This brief looks for the volume per atom at which Ca (bcc) has a pressure of -0.3 GPa, to within 0.1 GPa. The calculations use revPBE and are run with VASP. For reference, the available settings are 38.684, 40.443, 42.201, 43.96, 44.958, 45.718, 47.476 and 49.235 Å³, and no others.

At 47.476 Å³, the first calculation yields -1.1 GPa. So far the result is too low, and a smaller volume means a higher pressure. The search therefore continues with 45.718 Å³, and the value becomes -0.6 GPa. A straight line through the last two runs reaches the target at about 44.66 Å³. The nearest available setting is 44.958 Å³, which gives -0.3 GPa. The value is now close enough to -0.3 GPa, and the search ends after three runs.